## Candidates from crystals of space group R3m with a prescribed elastic constant C13

Which of 11 crystals of space group R3m has an elastic constant C13 of 86 GPa within 4 GPa? To answer this, candidates were calculated one after another using PET-MAD-S 1.6 as implemented in UPET 0.3.1. The table below gives the volume per atom of each candidate, taken from earlier calculations.

```json
[
  {"candidate": "ZnAlInS4", "volume per atom (Å³)": 20.4},
  {"candidate": "CoPdSeO", "volume per atom (Å³)": 13.8},
  {"candidate": "SiGe4SnN8", "volume per atom (Å³)": 10.2},
  {"candidate": "CsRbSI3Br3", "volume per atom (Å³)": 37.5},
  {"candidate": "GaAlN2", "volume per atom (Å³)": 10.9},
  {"candidate": "SiGe3Sn", "volume per atom (Å³)": 24.6},
  {"candidate": "Ti4VC2N3", "volume per atom (Å³)": 9.6},
  {"candidate": "Ga6BSb7", "volume per atom (Å³)": 27.3},
  {"candidate": "HfTiN2", "volume per atom (Å³)": 13.3},
  {"candidate": "VGe2B", "volume per atom (Å³)": 13.9},
  {"candidate": "Zr3HfCN3", "volume per atom (Å³)": 12.3}
]
```

Previous results for crystals of space group R3m show a general tendency for the elastic constant C13 to be lower when the volume per atom is larger, and candidates were chosen with this in mind.

We began with Zr3HfCN3, obtaining an elastic constant C13 of 126 GPa. Since the result is too high, a candidate with a larger volume per atom was selected, namely ZnAlInS4 (20.4 Å³), which gives 65 GPa. The value lies below the target. The next candidate, VGe2B, has a smaller volume per atom of 13.9 Å³ and yields 84 GPa. This crystal meets the requirement, and no further candidates were examined.